Searching films with (11-20) faces for a target ionisation energy

Using PBEsol in GPAW, we calculate the ionisation energy of 12 films with (11-20) faces one by one until one reaches 5.161 eV, within 0.040 eV. The crystal structures were relaxed beforehand with PBE, a different method from the one used for the values here. Values of the band gap for all candidates, known from earlier calculations, are given here.

```json
[
  {"candidate": "Zn2CdTe3(11-20)", "crystal structure": "P3m1", "film": "4.5 Å", "band gap (eV)": 2.35},
  {"candidate": "Al3SbAs2(11-20)", "crystal structure": "P3m1", "film": "8.3 Å", "band gap (eV)": 0.89},
  {"candidate": "GaInSb2(11-20)", "crystal structure": "P3m1", "film": "9.1 Å", "band gap (eV)": 0.93},
  {"candidate": "AlGaPN(11-20)", "crystal structure": "R3m", "film": "7.1 Å", "band gap (eV)": 0.93},
  {"candidate": "HgZnTe2(11-20)", "crystal structure": "P3m1", "film": "9.0 Å", "band gap (eV)": 1.21},
  {"candidate": "Ga3AsP2(11-20)", "crystal structure": "P3m1", "film": "5.9 Å", "band gap (eV)": 0.40},
  {"candidate": "GaP(11-20)", "crystal structure": "–", "film": "8 Å, P at the surface", "band gap (eV)": 1.71},
  {"candidate": "NaBiSeS(11-20)", "crystal structure": "R3m", "film": "8.3 Å", "band gap (eV)": 1.69},
  {"candidate": "CdTe(11-20)", "crystal structure": "wurtzite", "film": "4.7 Å", "band gap (eV)": 2.20},
  {"candidate": "Al2O3(11-20)", "crystal structure": "R3m", "film": "10.6 Å", "band gap (eV)": 3.25},
  {"candidate": "Ga2PN(11-20)", "crystal structure": "–", "film": "8 Å, N at the surface", "band gap (eV)": 0.85},
  {"candidate": "Zn3Se2S(11-20)", "crystal structure": "P3m1", "film": "6.0 Å", "band gap (eV)": 2.08}
]
```

For films with (11-20) faces, previous results suggest a simple guide: where the band gap is larger, the ionisation energy is mostly higher as well. The candidates are picked with this in mind.

For Al2O3(11-20), the first candidate, the calculated ionisation energy is 6.749 eV. The value is too high. A smaller band gap should help, so Ga2PN(11-20) (0.85 eV) is next. Its result is 5.164 eV. With this result the search is complete, and this is the crystal that was looked for.